This entry searches 8 crystals that contain tantalum for one with an effective hole mass of 1.03 mₑ, within 0.05 mₑ. Each candidate is calculated in turn with MS2 in VASP. All calculations start from structures that had already been relaxed with PBE.

For each candidate, the band gap is known from earlier calculations:

| candidate | structure | band gap (eV) |
|---|---|---|
| TaNbS5 | Pmn2_1 | 1.1 |
| YTaO4 | P2/c | 4.2 |
| LuTaPb2O6 | R3 | 1.8 |
| YTaO4 | I-4m2 | 2.6 |
| TaNbO5 | Pmn2_1 | 2.4 |
| YTaO4 | P-4m2 | 2.5 |
| TaNbSe5 | Pmn2_1 | 0.8 |
| Li2TaNbO6 | R-3 | 2.9 |

Among crystals that contain tantalum, a larger band gap has mostly gone with a larger effective hole mass in earlier results. That is a useful guide for picking the next candidate.

1. First up is YTaO4 (I-4m2), with a result of 2.92 mₑ.
2. Too high. Moving to a smaller band gap, the next choice is TaNbSe5 (0.8 eV), which yields 0.69 mₑ.
3. A linear estimate from the last two results points to a band gap of about 1.1 eV. TaNbS5, at 1.1 eV, is the nearest of those left, and its result is 1.02 mₑ.

This meets the target: TaNbS5, with 1.02 mₑ, found after three runs.